### LuBi (rock salt): adjusting strain along [111] under uniaxial stress to obtain a required volume per atom

This brief records a search for the strain along [111] under uniaxial stress that brings the volume per atom of LuBi (rock salt) to 28.935 Å³, to within 0.020 Å³, using PBEsol as implemented in GPAW 26.7.0. The admissible settings are limited to -0.8, 0, +0.8 and +1.6 %.

The run at +0.8 % returns 28.887 Å³. At this stage the result is too low. It is known that stretching a crystal usually gives it more volume. The search therefore moves to +1.6 %, where the value is 28.970 Å³. No available setting meets the tolerance. The target of 28.935 Å³ lies between the results for +0.8 % and +1.6 %, which are neighbouring settings, yet neither result is close enough. The nearest is +1.6 %, with 28.970 Å³. Linear interpolation between the two results reaches the target at about +1.26 %.